Identification of a crystal with a prescribed density among crystals that contain copper

To identify which of 14 crystals that contain copper reaches a density of 4.0 g/cm³ within 0.3 g/cm³, the density is calculated candidate by candidate with EAM as implemented in LAMMPS.

For all candidates the mean atomic mass is available beforehand, as given below.

| candidate | structure | mean atomic mass (u) |
|---|---|---|
| FeCo2Cu | P4/mmm | 59.31 |
| Fe2CoCu | P2/m | 58.54 |
| AlCu3Ag4 | Pmm2 | 81.14 |
| NiCu5 | C2/m | 62.74 |
| Ni3CuAg2 | P3m1 | 75.89 |
| Fe2Co2Ni7Cu | P-4m2 | 58.66 |
| Cu3Au | Cu3Au type | 96.90 |
| AlCu | P4/mmm | 45.26 |
| Co3Cu2Pt3 | R3m | 111.14 |
| AlCuAg | P3m1 | 66.13 |
| Al3Cu | Cu3Au type | 36.12 |
| Co3Cu | P-6m2 | 60.09 |
| Fe2NiCu4Pt | Amm2 | 77.46 |
| Co2NiCu | R-3m | 60.03 |

Earlier results indicate that, within crystals that contain copper, the density mostly rises with the mean atomic mass: those with a higher mean atomic mass have a higher density. The search was directed on this basis. For FeCo2Cu, the first crystal calculated, the density comes out as 8.6 g/cm³. The value is too high, and Al3Cu, having a lower mean atomic mass of 36.12 u, is therefore examined. It gives 3.9 g/cm³. This crystal is therefore the one that was sought, and the search was concluded after two runs.